LDA calculations in CP2K 2026.2 are used to find the strain along [110] under uniaxial stress at which the density of ScAlN2 (P4/mmm) equals 4.26 g/cm³ to within 0.01 g/cm³. Runs are available at 0, +1.2, +2.4 and +3.6 % and at no other settings.

A first calculation at 0 % returns 4.29 g/cm³. The value obtained so far is too high. Since stretching a crystal usually lowers its density, the next run uses +2.4 %, which gives 4.23 g/cm³. The linear estimate from the last two runs is about +1.2 %. The nearest setting we can use is +1.2 %, and it gives 4.26 g/cm³. That is within the tolerance, and the search stops here, after three runs in total.